**Strain along [010] under uniaxial stress as a route to a target minimum direct gap in NaNbO3 (Amm2)**

At which strain along [010] under uniaxial stress does the minimum direct gap of NaNbO3 (Amm2) reach 4.82 eV, within 0.01 eV? Calculations with HSE06@PBE in GPAW 26.7.0 answer this. The crystal structures were relaxed beforehand with PBEsol. Only -3, -2, -1 and 0 % are possible as settings for the runs.

A first run at 0 % gives 4.85 eV.

The first run used a setting at one end of the range, and its result was too high. Only settings on one side of it remain. The next run uses -1 % and gives 4.82 eV.

This result is close enough to the target, so no further run is needed.